A search for band gap among crystals that contain tin

This search uses r2SCAN in the unnamed code to calculate the band gap of 14 crystals that contain tin, one at a time, until one comes to 0.88 eV within 0.07 eV. The structures used here had been relaxed beforehand with a different method, PBE. Already known for all candidates is the mean atomic mass, listed below.

| candidate | structure | mean atomic mass (u) |
|---|---|---|
| HfSnS4 | Imma | 70.91 |
| Sn4PbTe4Se | I4mm | 127.14 |
| Mn3SnAs | R-3m | 71.69 |
| Ti2SnPbO6 | P4/mmm | 51.76 |
| Zn2SnO4 | Pbam | 44.78 |
| Ge5SnN8 | Pm | 42.42 |
| Ni3Cu3Sn2 | R-3m | 75.52 |
| SnC | R3m | 65.36 |
| Cd2GeSnO6 | R3 | 51.22 |
| In4Au6SnBi | C2/m | 164.07 |
| HgSnPb4S6 | P-3m1 | 111.70 |
| VSnS4 | Imma | 49.65 |
| AuPd3Sn4 | C2/m | 123.88 |
| Ge2SnSe3 | C2/m | 83.48 |

Earlier results for crystals that contain tin show that those with a higher mean atomic mass mostly have a smaller band gap, which helps guide the choice.

The search opens with Ge2SnSe3, and the result is 0.00 eV. Since the value falls short, we turn to Ge5SnN8, with a lower mean atomic mass of 42.42 u. The result is 1.72 eV. The last two results, taken on a straight line, suggest a mean atomic mass of roughly 62.47 u. Nearest to that among the rest is SnC (65.36 u), giving 0.91 eV. That matches 0.88 eV closely enough, so this crystal is the one.